Which of the crystals of space group P4mm that contain selenium had the effective electron mass we wanted

We had 8 crystals of space group P4mm that contain selenium and wanted one with an effective electron mass of 0.10 mₑ, give or take 0.01 mₑ. Each candidate took its own PBEsol calculation in VASP, one after the other. Earlier calculations had already given us the band gap of all the candidates. They are listed here.

```
candidate	band gap (eV)
Na2Zn2SeC	0.518
Sr2Cu2SeSF2	1.489
Sr2Cu2SeOF2	0.427
K2Cu2TeSe	0.422
K2Ag2TeSe	0.505
Rb2Cu2TeSe	0.327
CsNa2CuSe2	0.397
Li2Cu2TeSe	0.724
```

Among crystals of space group P4mm that contain selenium, earlier results showed a larger band gap mostly going with a larger effective electron mass, and that guided which candidate we picked. Our first calculation was for CsNa2CuSe2 and gave an effective electron mass of 0.14 mₑ. The value was too high. Next came Rb2Cu2TeSe, a crystal with a smaller band gap (0.327 eV), and it gave 0.10 mₑ. That matched 0.10 mₑ, which made this the crystal we had been after.